To find out which biaxial strain in the (0001) plane gives In2Se3 (R-3c) a density of 5.76 g/cm³, within 0.01 g/cm³, we carry out a series of PBE calculations in Quantum ESPRESSO 7.5. Calculations are available only at the following settings: -1.6, -0.8, 0, +0.8 and +1.6 %.

We begin at 0 % and obtain 5.81 g/cm³. The value so far is too high. Since stretching a crystal usually lowers its density, the next setting to try is +1.6 %, which gives 5.71 g/cm³. The last two runs, joined by a straight line, suggest about +0.80 %. We therefore try +0.8 %, the nearest available setting, which gives 5.76 g/cm³. This is within the tolerance, so the search ends here after three runs.

The following table gathers the runs described in this section, arranged in the order in which they were performed.

```
strain (%),density (g/cm³)
0,5.81
1.6,5.71
0.8,5.76
```